At which biaxial strain in the (0001) plane does Ga6AsP5 (P3m1) have a band gap of 0.681 eV, to within 0.020 eV? We address this with PBE calculations in Quantum ESPRESSO. The set of possible settings was limited to -1, 0, +1 and +2 %.

A first calculation at 0 % returns 0.936 eV.

This is too high. One run does not show which direction to go, so a second run is made at -1 %. It gives 1.073 eV.

The last two runs suggest, on a straight line, a setting of about +1.9 %. The closest available choice is +2 %, which gives 0.668 eV.

This value meets the target of 0.681 eV within the tolerance. The search is complete.